# Searching among crystals that contain lead for a chosen longitudinal speed of sound

Here we search 10 crystals that contain lead for a longitudinal speed of sound of 3.19 km/s, allowing 0.06 km/s. The calculations use PET-OMAD-S in UPET and treat one candidate at a time.

For reference, we list the mean nearest-neighbour distance of each candidate. These values come from earlier calculations.

| candidate | structure | mean nearest-neighbour distance (Å) |
|---|---|---|
| MgPb2SeS2 | P-3m1 | 2.825 |
| Pb6Te5Se | C2/m | 3.160 |
| Ca3PbS4 | Pm-3m | 2.859 |
| SnPb2Se3 | P-3m1 | 3.013 |
| Pb5SeS4 | Immm | 2.948 |
| Ge2SnPbBi4Te10 | P1 | 2.951 |
| CaPb3Te4 | Pm-3m | 3.208 |
| Si3Pb | Fmm2 | 2.430 |
| Ag3Pb | Cu3Au type | 3.012 |
| Cd2Pb6Se5S3 | Pm | 2.910 |

The choice is guided by what earlier results show for crystals that contain lead. Within this group, a larger mean nearest-neighbour distance mostly comes with a lower longitudinal speed of sound.

Our starting candidate is CaPb3Te4. Its longitudinal speed of sound turns out to be 3.08 km/s.

The result is below the target. We therefore choose a candidate with a smaller mean nearest-neighbour distance, namely Pb6Te5Se at 3.160 Å, and obtain 2.92 km/s.

The calculation for Pb6Te5Se moved away from the target. This shows that the mean nearest-neighbour distance is not the only thing that counts, and we continue. Since the value is too low, the next candidate should have a smaller mean nearest-neighbour distance. We take SnPb2Se3, with 3.013 Å, which gives 3.16 km/s.

With this, the target of 3.19 km/s is met, and the search among the crystals ends.